### Ga2AsP (P-4m2): finding the right biaxial strain in the (001) plane for a target density

Task: tune the biaxial strain in the (001) plane until Ga2AsP (P-4m2) has a density of 4.70 g/cm³, within 0.01 g/cm³. All runs are PET-MAD-S 1.6+D3(BJ) in UPET 0.3.1. The available settings are limited to 0, +0.75, +1.5 and +2.25 %, and the answer must be sought among these.

Run 1 at +0.75 % gives 4.78 g/cm³. The value so far is too high. Since stretching a crystal usually lowers its density, the next run uses +2.25 %, which gives 4.70 g/cm³. This falls within the tolerance of the target, and the search ends after two runs.